**Tuning the volume per atom of ZnS (zinc blende) through the pressure**

At which pressure does ZnS (zinc blende) reach a volume per atom of 18.9 Å³, within 0.1 Å³? This is answered with Stillinger-Weber calculations in LAMMPS 22 Jul 2025. Only the settings 0, 2.5, 5, 7.5 and 10 GPa are available for calculation.

Starting at 10 GPa, the result is 18.4 Å³.
The search has so far given a value that is too low. We used the fact that pressure lowers the volume per atom to choose the next setting. That setting is 7.5 GPa. The result is 18.6 Å³.
The target has not yet been reached in this direction. The next run is at 5 GPa and gives 18.9 Å³.
The deviation from 18.9 Å³ is within the tolerance. In total, the search took three runs.